The target is a formation energy of −0.27 eV/atom, within 0.04 eV/atom, among 10 crystals of space group P4_2/mmc. Calculations with PBEsol in the unnamed code were done for one candidate at a time.

Earlier calculations give the mean nearest-neighbour distance for every candidate, as shown in the following table.

| candidate | mean nearest-neighbour distance (Å) |
|---|---|
| SrAgAs | 2.6436 |
| PtO | 2.0356 |
| Ta2AlW | 2.6072 |
| KPbAs | 2.9629 |
| CoRu2Sn | 2.6080 |
| AgGeAs | 2.5463 |
| LiO | 1.8941 |
| AlWMo2 | 2.5347 |
| LiCuS | 2.3844 |
| LiAg2Sn | 2.7717 |

Previous results indicate that, for crystals of space group P4_2/mmc, those with a larger mean nearest-neighbour distance tend to have a higher formation energy as well. I used this to select the candidates.

The calculation for AgGeAs, the first candidate, gives 0.35 eV/atom.

Since the result is too high, I moved to PtO, whose mean nearest-neighbour distance is smaller at 2.0356 Å, and this gives −0.28 eV/atom.

Since this is within the tolerance, the search ended here with the crystal that was being looked for, having needed two runs.